Task: set the share of N replaced by C so that the lattice parameter c of TaWN2 (Pmm2) is 5.011 Å, within 0.002 Å. Method: r2SCAN+rVV10. Program: the unnamed code. The choice of setting is limited to 0, 4.17, 8.33 and 16.67 %.

The first run, at 8.33 %, gives 5.018 Å. The value is too high. One run does not show the direction. A second run at 16.67 % gives 5.029 Å. Drawing a straight line through the last two results points to about 3.0 %. The next run is at 4.17 %, the nearest possible. It gives 5.007 Å. Settings 4.17 % and 8.33 % are neighbours. Their results bracket 5.011 Å, but neither lies within the tolerance. No setting in between is available. Best result: 4.17 %, with 5.007 Å. Estimate from a straight line: about 5.7 %.